A wanted surface energy among films that contain niobium

The search is among 10 films that contain niobium. The target is a surface energy of 1.752 J/m², within 0.080 J/m². Calculations are made singly, with MACE-MPA-0 in MACE 0.3.16.

The mean nearest-neighbour distance of each candidate is known from earlier calculations. The values are listed below.

| candidate | crystal structure | film | mean nearest-neighbour distance (Å) |
|---|---|---|---|
| ZrNbN2(11-20) | P-6m2 | 9.2 Å | 2.163 |
| NbIrSi(100) | Pnma | 6.4 Å | 2.473 |
| LaNbSi2O8(100) | I-4m2 | 3.4 Å | 1.744 |
| HfTiNbN3(010) | Imm2 | 4.4 Å | 2.173 |
| ScNbSiGe(010) | Pmc2_1 | 10.4 Å | 2.583 |
| NbRuO4(100) | Cmmm | 6.5 Å | 1.948 |
| HfNbC2(11-20) | R-3m | 8.0 Å | 2.176 |
| Ta2NbN3(010) | Ima2 | 4.5 Å | 1.951 |
| TiNbRu2(110) | P4/mmm | 4.4 Å | 2.610 |
| TiTa2Nb2N5(100) | C2/m | 3.5 Å | 2.051 |

Earlier results are available for films that contain niobium. They show that those with a larger mean nearest-neighbour distance mostly have a higher surface energy, and the candidates are chosen accordingly.

For NbIrSi(100), taken first, a surface energy of 2.934 J/m² is found. This is too high. So a crystal with a smaller mean nearest-neighbour distance is taken next: TiTa2Nb2N5(100), with 2.051 Å. It gives 1.780 J/m². This crystal meets the requirement. The search is finished after two runs.